The question is which of 11 films that contain tellurium reaches an ionisation energy of 5.279 eV within 0.030 eV. Each candidate gets its own PBE calculation in Quantum ESPRESSO 7.5. Below is the mean nearest-neighbour distance of each candidate, taken from earlier calculations.

```
candidate           crystal structure                     film  mean nearest-neighbour distance (Å)
CdPbTeSe(11-20)                   R3m                    4.4 Å                                2.705
CdTe(110)                           –  12 Å, Te at the surface                                2.828
Cd2TeSe(11-20)                   P3m1                    6.8 Å                                2.684
Pb2TeSe(11-20)                   R-3m                    9.0 Å                                2.940
ZnCd2Hg2Te5(11-20)                R3m                    4.6 Å                                2.738
HgTe(110)                 zinc blende                    9.4 Å                                2.809
MgTe(110)                 zinc blende                    9.2 Å                                2.763
CuTe2Br(010)                   P2_1/c                    7.2 Å                                2.511
Sn4PbTe5(110)                  I4/mmm                   12.9 Å                                3.024
Cd5Te2Se2S(11-20)                 R3m                    8.9 Å                                2.640
Cd5Te3Se2(010)                     Cm                    4.6 Å                                2.671
```

In earlier results for films that contain tellurium, the mean nearest-neighbour distance and the ionisation energy mostly move in opposite directions, with a larger mean nearest-neighbour distance usually meaning a lower ionisation energy. This guides my choice.

The first run, on HgTe(110), gives 4.984 eV.

The value falls short, so the next candidate is ZnCd2Hg2Te5(11-20), with the smaller mean nearest-neighbour distance of 2.738 Å. I get 5.269 eV.

I stopped here, since this crystal fits the target of 5.279 eV.